This section searches 13 crystals of space group P4/nmm for a basal-plane product of resistivity and mean free path of 7.967 ×10⁻¹⁶ Ω m², within 0.200 ×10⁻¹⁶ Ω m². Calculations are done individually with the unnamed code, using PBEsol. Values of volume per atom for each candidate, from earlier calculations, are listed below.

| candidate | volume per atom (Å³) |
|---|---|
| PdRu | 14.0 |
| TiAl | 16.1 |
| NiRu | 12.0 |
| Nb2Pd | 16.6 |
| TiNbCu | 15.1 |
| MgAlSi | 17.8 |
| ScHfSb | 22.1 |
| PtRu | 14.2 |
| ZrTaN | 14.2 |
| TaWGe | 16.2 |
| TiCuW | 14.3 |
| TiNi | 13.2 |
| TaAu | 17.2 |

Earlier results for crystals of space group P4/nmm show that those with a larger volume per atom mostly have a larger basal-plane product of resistivity and mean free path. This guides the choice of candidates. The search starts with ScHfSb, which gives 11.024 ×10⁻¹⁶ Ω m². Above target. Next is TaAu, with a smaller volume per atom (17.2 Å³). Result: 7.909 ×10⁻¹⁶ Ω m². This crystal is the one sought, and the search ends.